# Finding the biaxial strain in the (110) plane that gives Si3Sn (P-4m2) a chosen mean nearest-neighbour distance

The question here is at which biaxial strain in the (110) plane the mean nearest-neighbour distance of Si3Sn (P-4m2) reaches 2.450 Å, within 0.001 Å. We answer it with PBEsol calculations in VASP 6.6.1. Keep in mind that runs are possible only at -1, 0, +1 and +2 %, and at no other setting.

At 0 %, our first calculation comes out at 2.433 Å.

The value so far is too low. We know that stretching a crystal usually moves its atoms apart, so the next setting should be on the side this points to. That is +2 %, and it gives 2.450 Å.

This is close enough to 2.450 Å, and we can stop after two runs.